Here the question is at which pressure the lattice parameter c of Sc3InN4 (C2/m) comes to 5.551 Å (within 0.003 Å). Calculations with PBE in VASP 6.6.1 provide the answer. Runs are available at 0, 1.5, 3, 4.5 and 6 GPa and at no other settings.

A first run at 6 GPa returns 5.536 Å. The value so far is too low. Since pressure usually shortens the lattice parameters, the next run moved to 4.5 GPa, which gave 5.549 Å. This meets the target of 5.551 Å within the tolerance, which concludes the search.